At which share of Te replaced by Se does the density of Cd2Pb3Te5 (C2/m) come to 7.97 g/cm³, within 0.01 g/cm³? We answer this with calculations using PBEsol in GPAW. Calculations were possible only at 0, 20, 60, 80 and 100 %.

At 20 %, the first calculation gives 8.05 g/cm³. That is too high, and one run does not tell us which way to go, so a second run follows at 80 %. It gives 8.00 g/cm³. The step helped but fell short, so we push on to 100 %. The result is 7.97 g/cm³. That is close enough to the target of 7.97 g/cm³, and the search stops after three runs.